**Identifying, among crystals that contain hafnium, a crystal with a given formation energy**

The question is which of 9 crystals that contain hafnium has a formation energy of -1.0228 eV/atom, within 0.0700 eV/atom. The formation energy is calculated with PBEsol in Quantum ESPRESSO, one candidate at a time. Each candidate's mean atomic mass, which is known in advance, appears in the following table.

| candidate | structure | mean atomic mass (u) |
|---|---|---|
| Hf3CdN4 | Pm-3m | 87.99 |
| HfInAu | half-Heusler | 163.43 |
| Hf2SN2 | Immm | 83.41 |
| Hf3W2N5 | R-3m | 97.32 |
| ZrHf4N5 | I4/m | 87.52 |
| ZrHfTi2Si4 | Pmmm | 59.72 |
| ZrHf5Al2N2 | Cm | 106.57 |
| LaScHf2O7 | C2/c | 59.35 |
| Li2HfMoO4 | P-6m2 | 44.04 |

Earlier results for crystals that contain hafnium show that those with a higher mean atomic mass mostly have a higher formation energy, and this trend guided the choice.

1. For Hf2SN2, the first crystal calculated, the formation energy is -1.8489 eV/atom.
2. Too low a value calls for a higher mean atomic mass, so ZrHf5Al2N2, with 106.57 u, follows and gives -1.0583 eV/atom.

Its result meets the target of -1.0228 eV/atom within the tolerance, which identifies it as the crystal sought.